We look for the biaxial strain in the (001) plane at which Ni4Si3Ge (Pm) has a density of 6.347 g/cm³. A deviation of up to 0.010 g/cm³ is accepted. The calculations use PET-OMat-S in UPET 0.3.1. Runs can be carried out at -1.5, 0, +1.5 and +3 % and at no other settings.

The first setting tried is 0 %. The calculation gives 6.506 g/cm³.

At this point the value is too high. The relevant fact is that stretching a crystal usually lowers its density. This points to +3 % as the next setting. The run gives 6.351 g/cm³. That meets the target of 6.347 g/cm³. No further runs are needed.